**Finding the strain along [1-100] under uniaxial stress that gives MgSiO3 (R3c) a chosen minimum direct gap**

For MgSiO3 (R3c), the question is at which strain along [1-100] under uniaxial stress the minimum direct gap reaches 7.648 eV, within 0.006 eV. Calculations with HSE06@PBE in GPAW answer it one run at a time. The atomic positions and cell shapes come from an earlier relaxation with PBEsol, a different method from the one used for the values themselves. The calculations can only be carried out at a fixed set of settings, namely -2.4, -1.6, -0.8 and 0 %.

Starting at 0 %, the calculation returns 7.519 eV.

The first run already used a setting at one end of the available range, and its result came out too low. That leaves only settings on one side to try, so the next run uses -1.6 %. It gives 7.616 eV.

A straight line through the last two runs reaches the target at about -2.13 %. The nearest available setting is -2.4 %, which gives 7.649 eV.

This result is within the tolerance, which brings the search to an end.